Searching crystals that contain bismuth for a crystal with a given band gap

We search 13 crystals that contain bismuth for one with a band gap of 0.707 eV, within 0.100 eV, and calculate the band gap with G0W0@PBE in VASP 6.6.1 for one candidate at a time. All structures have already been relaxed with PBE, and we use them as they are.

For every candidate, the mean atomic mass is known in advance. The table lists it.

```
candidate      structure  mean atomic mass (u)
Bi2Sb2Te3Se3          Pm                128.12
Ca2TaBiO6           Pmm2                 56.61
LaTiBiO6            P312                 54.64
ScBiSb2Te3Se3         Pm                111.72
CuBiO2              P3m1                 76.13
TiWBi2O8              C2                 64.80
Sc2AlBiO6             R3                 42.19
VBi2AsO8             I-4                 55.98
YBi2ClO4          P4/mmm                 75.79
LiBiO3               R-3                 52.78
ScBiTeO2            I4mm                 82.71
ScBiSeO2            I4mm                 72.98
AgBiSe2             P3m1                118.70
```

The choice follows a trend from earlier results for crystals that contain bismuth: where the mean atomic mass is higher, the band gap is mostly smaller. Our first calculation, for YBi2ClO4, yields a band gap of 2.273 eV. Too high. We therefore turn to AgBiSe2, whose mean atomic mass is higher at 118.70 u, and obtain 1.517 eV. We are above the target and move to a higher mean atomic mass: Bi2Sb2Te3Se3, at 128.12 u, yields 0.654 eV. This crystal meets the criterion, and the search closes.